Tuning the volume per atom of RuMo7N8 (P-3m1) by biaxial strain in the (0001) plane

The volume per atom of RuMo7N8 (P-3m1) should come to 9.67 Å³, within 0.01 Å³. I search over the biaxial strain in the (0001) plane, with PBEsol in VASP. Runs are possible at -1.5, -1, -0.5 and 0 % only.

The first run, at 0 %, gives 9.80 Å³. So far the result is too high. I know that stretching a crystal usually gives it more volume. That points to -1 %, and there I got 9.67 Å³. Done. -1 % gives 9.67 Å³, close enough to 9.67 Å³.